## Biaxial strain in the (11-20) plane and the strain normal to the plane of FeBC (P6_3mc)

This search looked for the biaxial strain in the (11-20) plane that brought the strain normal to the plane of FeBC (P6_3mc) to 0.25 %, within 0.03 %, using PBE calculations in VASP. No runs were possible at settings other than -1, -0.5, +0.5 and +1 %.

The first calculation was done at +0.5 % and gave −0.13 %.
The last value was too low. The next setting, −1 %, was taken from the side indicated by the fact that a crystal that is stretched in a plane usually gets thinner across it, and the run gave 0.24 %.
That value was close enough to 0.25 %, and the search stopped there, having taken two runs.